## Screening crystals of four elements by their band gap

We are looking for a crystal among 13 crystals of four elements whose band gap is 1.632 eV to within 0.100 eV. The band gap is calculated for one candidate after another, using PW91 in GPAW 26.7.0. Keep in mind that a different method, PBE, was used to relax the crystal structures before these calculations were done. Here are the candidates with their mean atomic mass, which is known in advance.

| candidate | structure | mean atomic mass (u) |
|---|---|---|
| Al4Sb2AsP | Pm | 57 |
| MgZn2CdTe4 | Pmm2 | 97 |
| Sc2AlFeO6 | R-3 | 27 |
| AlFeAsN | P3m1 | 43 |
| Sc2GaInSe6 | P-3m1 | 75 |
| MgZn3SeS3 | Amm2 | 49 |
| ScAlIn2N4 | P2/m | 45 |
| ZrTiPb2O6 | Pmm2 | 65 |
| Al4Sb2AsP | P1 | 57 |
| Hf2CoNi3Si4 | C222 | 70 |
| ZnPdPb2O6 | R3 | 68 |
| SiGeN2O | Cm | 29 |
| Al3As2PO12 | C2 | 25 |

Our choice was guided by earlier results for crystals of four elements, which show that those with a higher mean atomic mass mostly have a smaller band gap.

The first candidate is ZrTiPb2O6, and its band gap comes out as 2.354 eV. Since we are above the target, we look for a higher mean atomic mass. For Sc2GaInSe6 it is 75 u, and the result is 0.000 eV. A linear estimate from the last two results points to a mean atomic mass of roughly 68 u. Among the crystals not yet calculated, ZnPdPb2O6 is nearest at 68 u, and we obtain 0.395 eV. After three runs, the search ends without a match. The results so far and the rule that guided the search indicate that the crystal we want should have a mean atomic mass between 65 u and 68 u. None of the candidates left untried falls in that range, however. The closest result came from ZrTiPb2O6, at 2.354 eV.